### Selection from crystals of space group R-3 that contain oxygen by Debye temperature

Here the question is which of 9 crystals of space group R-3 that contain oxygen reaches a Debye temperature of 579.17 K within 8.00 K, answered by calculating one candidate at a time with rigid-ion Morse in LAMMPS.

Below, the candidates are listed together with their mean atomic mass, which is known beforehand.

```
candidate	mean atomic mass (u)
BaSnO3	60.8
MgSiO3	20.1
Li8GeO6	14.9
ZrNiO3	39.6
ZnGeO3	37.2
MgGeO3	29.0
ZrCoO3	39.6
MgSnO3	38.2
Ba2Zr2Ti3O12	41.7
```

Since, for crystals of space group R-3 that contain oxygen, a higher mean atomic mass has mostly been found together with a lower Debye temperature, this trend served as a guide for the choice.

To begin, Li8GeO6 is taken, giving a Debye temperature of 616.03 K.

Too high. A crystal with a higher mean atomic mass is chosen, MgSiO3 (20.1 u), and gives 733.12 K.

This step, to MgSiO3, took the result away from the target despite the rule of thumb, and the mean atomic mass is therefore not all that matters. As the value is above the target, ZnGeO3 is chosen next for its higher mean atomic mass of 37.2 u, and it gives 581.32 K.

This crystal is therefore the one sought, and the search ends here.